**Finding the strain along [100] under uniaxial stress that gives Ni2PtRuSi4 (Pm) a set density of states near the Fermi level**

We want to find the strain along [100] under uniaxial stress at which the density of states near the Fermi level of Ni2PtRuSi4 (Pm) reaches 0.320 states/eV per atom, within 0.005 states/eV per atom. We answer this with calculations using PBE in Quantum ESPRESSO. The runs are limited to -1.5, 0, +1.5 and +3 %.

We begin with a run at +3 %. It gives 0.296 states/eV per atom. The search started at one end of the range, and the result was too low. That leaves only the settings on one side. I chose 0 % for the next run. The result was 0.359 states/eV per atom. A straight line through the last two runs reaches the target at about +1.9 %. The nearest setting we can use is +1.5 %. It gives 0.322 states/eV per atom. That is close enough to the target of 0.320 states/eV per atom. The search stops here.